The question here is which of 13 crystals of space group Immm that contain nitrogen has a density of states near the Fermi level of 0.286 states/eV per atom, within 0.006 states/eV per atom. The density of states near the Fermi level is calculated for one candidate at a time with PBE in CP2K. The geometries entering the workflow had already been relaxed using PBEsol, not the method of the property calculations.

The table below gives the mean atomic mass of each candidate, which is available before the search begins.

| candidate | mean atomic mass (u) |
|---|---|
| Ti2NbN3 | 38 |
| Zr3CN2 | 52 |
| ZrV2N3 | 39 |
| Zr2Ti2NbN5 | 44 |
| Ti2Nb3CN4 | 44 |
| Hf2Ti3N5 | 57 |
| Zr2HfN3 | 67 |
| Ti2NbCN2 | 38 |
| ZrTi2N3 | 38 |
| Zr3Hf2N5 | 70 |
| Ti3CN2 | 31 |
| Hf3C2N | 96 |
| Ti4NbN5 | 35 |

For crystals of space group Immm that contain nitrogen, a higher mean atomic mass has mostly been found together with a lower density of states near the Fermi level in earlier results. The search uses this to decide which candidate to calculate next.

1. For Zr2Ti2NbN5, the first crystal calculated, the density of states near the Fermi level is 0.402 states/eV per atom.
2. This is too high, so the next candidate should have a higher mean atomic mass. The choice is Zr2HfN3, whose mean atomic mass is 67 u, and it gives 0.312 states/eV per atom.
3. A linear estimate based on the last two results points to a mean atomic mass of about 74 u, so Zr3Hf2N5, whose mean atomic mass of 70 u is nearest among those left, is calculated next. It gives 0.289 states/eV per atom.

This crystal is therefore the one the search was looking for, and the search ends after three runs.